### W2Mo (Fmmm): solving for the strain along [010] under uniaxial stress that yields a given density

This search looks for the strain along [010] under uniaxial stress that brings the density of W2Mo (Fmmm) to 16.148 g/cm³ within 0.008 g/cm³, using UPET 0.3.1 with PET-MAD-S 1.6. The set of settings that can be run is fixed to -0.75, 0, +0.75 and +1.5 %.

Our first setting is -0.75 %, which gives 16.200 g/cm³.

The result so far is too high. Since stretching a crystal usually lowers its density, the next run moves to +0.75 %, which gives 16.093 g/cm³.

Going by a straight line through the two latest results, the target should be at roughly -0.02 %. So we take 0 %, the nearest available, and obtain 16.147 g/cm³.

That is close enough to 16.148 g/cm³, and the search ends after three runs.